Our goal is a density of 5.772 g/cm³ for GaInSbAs (Pmm2), within 0.030 g/cm³, and the setting we can change is the pressure. We find it by running PBE calculations in VASP. It helps to know from the start that runs are possible only at 0, 1.5, 3, 4.5 and 6 GPa and at no setting in between.

The first run, at 1.5 GPa, gives 5.468 g/cm³.

Let us use what we know from physics. The current value is too low, and pressure raises the density. That points us toward 3 GPa, and the calculation gives 5.615 g/cm³.

The last two runs define a straight line, and that line reaches the target near 4.6 GPa. The closest setting on offer is 4.5 GPa. It gives 5.751 g/cm³.

This is close enough to the target of 5.772 g/cm³, so the search ends after three runs.

The table below lists every run described above, in the order in which it was made.

| pressure (GPa) | density (g/cm³) |
|---|---|
| 1.5 | 5.468 |
| 3 | 5.615 |
| 4.5 | 5.751 |